### Finding a suitable shear modulus among crystals of space group I-4

Here the question is which of 10 crystals of space group I-4 reaches a shear modulus of 150 GPa, within 2 GPa. The candidates are calculated with MACE-MPA-0 in MACE 0.3.16, one at a time.

We begin with what is already known. Earlier calculations provide the volume per atom for every candidate, and these values are collected here.

```
candidate   volume per atom (Å³)
BaSrAu4O8                   15.4
Si4GeC5                     10.9
YAlIn2N4                    15.1
AlPSe4                      28.1
Mg2SiSnP4                   23.2
Li2CdSiSe4                  25.0
Li2CdSiS4                   21.2
MgCdSi2P4                   21.6
Li2CdSiTe4                  31.7
ZrHfNbGeO8                  11.0
```

Since earlier results for crystals of space group I-4 show that a larger volume per atom mostly goes with a lower shear modulus, we can use the volume per atom to guide the choice. First we calculate BaSrAu4O8 and obtain 36 GPa. Below the target: a smaller volume per atom is needed, and Si4GeC5, at 10.9 Å³, gives 150 GPa. This crystal therefore meets the target, and the search stops after two runs.